# The maximum zone-centre phonon frequency without LO shift of Al (hcp) and the biaxial strain in the (0001) plane needed to hit the target

My goal was a maximum zone-centre phonon frequency without LO shift of 313.8 cm⁻¹ for Al (hcp), within 0.8 cm⁻¹, by adjusting the biaxial strain in the (0001) plane. I did the calculations in VASP at the rVV10 level. I can't choose the setting freely. The runs can be done at -1, -0.5, 0, +0.5 and +1 % and at no other values.

At 0 %, the first result was 309.9 cm⁻¹.

The value was below the target. Since a single run doesn't show the direction, I made a second one at +1 %, which gave 313.7 cm⁻¹.

Close enough to the target, so I stopped here.